Aim: find the biaxial strain in the (001) plane at which Cu2AgPt (P2/m) has a density of 12.76 g/cm³, within 0.02 g/cm³. Calculations with PBEsol in GPAW 26.7.0. Settings that can be run are limited to -1, 0, +1 and +2 %.

The first calculation, at 0 %, yields 12.91 g/cm³. Current value: too high. Since stretching a crystal usually lowers its density, the next setting is +1 %. Result: 12.76 g/cm³. That meets the target 12.76 g/cm³ within tolerance. Search stopped after two runs.